We search 16 crystals of space group P-6m2 for an elastic constant C13 of 43.4 GPa, allowing 7.0 GPa. One candidate at a time is calculated with MACE-MPA-0 in MACE.

Table: mean nearest-neighbour distance for each candidate, taken from earlier calculations.

| candidate | mean nearest-neighbour distance (Å) |
|---|---|
| AlGaIn2Se6 | 2.597 |
| Lu3YZr4Hf8 | 3.172 |
| ZrMoCS | 2.304 |
| NiPd2RuGe2 | 2.517 |
| TiMnFe4 | 2.452 |
| Li3Ga2Ag3 | 2.810 |
| Sc2InP3 | 2.677 |
| Pt4GePb | 2.674 |
| LiAl7 | 2.839 |
| ZnCo3NiCu3 | 2.509 |
| Sc2TlP3 | 2.697 |
| In3Pd8Sn | 2.713 |
| Nb2WCN2 | 2.195 |
| AuPd2Sn | 2.745 |
| HfMo2N3 | 2.213 |
| ZnCdO2 | 2.167 |

Earlier results hold a useful trend for crystals of space group P-6m2. Their elastic constants C13 mostly fall as their mean nearest-neighbour distances rise, so a larger mean nearest-neighbour distance points to a lower elastic constant C13, and this guides the choice.

First comes ZnCdO2, whose elastic constant C13 is 93.3 GPa.

This is too high, so the next candidate has a larger mean nearest-neighbour distance: TiMnFe4, at 2.452 Å. It gives 51.6 GPa.

Joining the last two results by a straight line gives a mean nearest-neighbour distance of about 2.508 Å. Among those left, ZnCo3NiCu3, at 2.509 Å, is nearest. Its result is 89.2 GPa.

Against the rule of thumb, ZnCo3NiCu3 moved the value away from the target. The mean nearest-neighbour distance alone does not decide the outcome. A candidate with a larger mean nearest-neighbour distance should bring the value down. The next one is In3Pd8Sn, whose mean nearest-neighbour distance is 2.713 Å, and it gives 64.4 GPa.

A straight line through the last two points reaches the target at a mean nearest-neighbour distance near 2.886 Å. Closest among the rest is LiAl7, with 2.839 Å, giving 45.4 GPa.

The match is within the tolerance, so the search over crystals is complete.